Ionisation energy across films with (001) faces: progress toward a match

Our aim was to identify, among 14 films with (001) faces, a crystal with an ionisation energy of 7.6 eV to within 0.1 eV. Each candidate's ionisation energy was calculated in turn with HSE06@PBE in GPAW 26.7.0. The geometries entering these calculations come from an earlier relaxation with PBEsol. As a starting point, the band gap of each candidate, obtained in earlier calculations, is given in the table below.

| candidate | crystal structure | film | band gap (eV) |
|---|---|---|---|
| NaF(001) | rock salt | 11.6 Å | 7.756 |
| SiO2(001) | – | 9 Å, O at the surface | 5.545 |
| CaMgO4(001) | P2_1/c | 7.7 Å | 4.856 |
| Ta2SbN5(001) | – | 10 Å, Sb at the surface | 1.476 |
| SiGe(001) | C2/c | 8.3 Å, H-capped | 2.069 |
| Na2CdSnS4(001) | I-42m | 16.4 Å | 1.513 |
| Pb2P2S7(001) | C2 | 7.3 Å | 2.975 |
| HfSO(001) | P2_13 | 11.3 Å | 3.313 |
| In2O3(001) | C2/c | 10.6 Å | 2.796 |
| Li2HIO(001) | Pnma | 13.0 Å | 4.818 |
| NaClO3(001) | P2_1/m | 18.7 Å | 6.783 |
| CsSrBr3(001) | Pnma | 8.1 Å | 5.297 |
| BiSeCl(001) | Pnma | 15.0 Å | 2.370 |
| BaSrPdO3(001) | – | 13 Å, Ba at the surface | 1.876 |

Earlier results for films with (001) faces show that those with a larger band gap mostly also have a higher ionisation energy, and this was used to guide the choice of candidates. The first candidate was BaSrPdO3(001), whose ionisation energy came out as 3.4 eV. Since the value lay below the target, the next candidate was NaF(001), which has a larger band gap of 7.756 eV, and its calculation returned 8.6 eV. From a linear estimate based on the last two results we expected the target near a band gap of 6.625 eV, so we took NaClO3(001), the closest remaining candidate at 6.783 eV, and obtained 7.8 eV. This is too high, so we turned next to a crystal with a smaller band gap, namely SiO2(001), whose band gap is 5.545 eV. It gave 9.5 eV. Against our expectation, SiO2(001) took us further from the target, which shows that the band gap is not the only factor involved. The search went on nonetheless. With the value above the target, we moved to In2O3(001), whose band gap of 2.796 eV is smaller, and found 7.6 eV. The search therefore stopped with this crystal as the one being looked for.